**Locating a target basal-plane lattice thermal conductivity at 300 K among crystals that contain sulfur**

The question is which of 10 crystals that contain sulfur has a basal-plane lattice thermal conductivity at 300 K of 11.79 W/(m K), within 0.50 W/(m K). The basal-plane lattice thermal conductivity at 300 K is calculated for one candidate at a time with PBEsol in the unnamed plane-wave code.

The table below lists the transverse speed of sound for each candidate, taken from earlier calculations.

```
candidate,structure,transverse speed of sound (km/s)
MgPb2SeS2,P-3m1,2.132
Sr3SeS2,P-3m1,2.833
Mg2Zn2CdS5,I-4m2,2.563
Zn6Te3Se2S,P3m1,2.171
CuGeAsS,R3m,2.649
In2CuAsS2,I-4m2,2.200
Cd2HgS3,P3m1,1.715
Mg3Zn3Se2S4,P3m1,2.514
Zn5CdSe2S4,P3m1,2.437
Hg5Se4S,R3m,1.343
```

Among crystals that contain sulfur, a higher transverse speed of sound has mostly gone with a higher basal-plane lattice thermal conductivity at 300 K in earlier results. The choice of candidates follows this trend.

1. Starting with Zn5CdSe2S4, the calculation gives 10.12 W/(m K).
2. The value lies below the target, so the search turns to a higher transverse speed of sound and takes Mg2Zn2CdS5, at 2.563 km/s. This gives 11.59 W/(m K).

This crystal is the one the search was looking for, found after two runs.